## Search among crystals that contain magnesium for a crystal with the wanted formation energy

Which of these 11 crystals that contain magnesium comes to a formation energy of -3.239 eV/atom within 0.090 eV/atom? Candidates are taken one at a time, with MS0 calculations in VASP 6.6.1. Values of mean nearest-neighbour distance already calculated for the candidates:

| candidate | mean nearest-neighbour distance (Å) |
|---|---|
| Mg2HfTiO6 (R3) | 1.972 |
| MgSc3O (Pm-3m) | 2.436 |
| Mg3Zn2O5 (R-3m) | 2.106 |
| Na2MgSnSe3S (Cm) | 2.553 |
| MgTiO3 (R-3) | 1.922 |
| MgCdGe (half-Heusler) | 2.776 |
| Sr3MgO (Pm-3m) | 2.888 |
| Mg3Cd2O5 (R-3m) | 2.172 |
| Ba3MgO (Pm-3m) | 3.030 |
| Ca3MgO (Pm-3m) | 2.702 |
| MgHfO3 (R-3) | 2.022 |

Among crystals that contain magnesium, a larger mean nearest-neighbour distance has mostly gone with a higher formation energy in earlier results. The search uses this as a guide.

The calculation for MgSc3O, the first candidate, gives -1.280 eV/atom. As the result is above the target, the next candidate should have a smaller mean nearest-neighbour distance. MgTiO3, at 1.922 Å, comes out at -3.212 eV/atom. This is the crystal we were looking for, so the search stops here.